Using PBEsol in the unnamed code, we look for the biaxial strain in the (10-10) plane at which the electron mean free path at 300 K of Cd (hcp) equals 17.5 nm to within 0.2 nm. Only the settings -1.5, -0.75, 0, +0.75 and +1.5 % can be computed, and the search is restricted to these values.

The search begins at 0 %, with a result of 16.3 nm. The result lies below the target, but a single run says nothing about the direction. A second run at +0.75 % gives 14.3 nm. Drawing a straight line through the last two results, we expect the target at about -0.45 %. The nearest setting we can use is -0.75 %, and it gives 17.0 nm. We moved in the right direction, but not far enough. The next run is at -1.5 %, further on, and gives 17.5 nm. With this result inside the tolerance, the search is complete. It took four runs in total.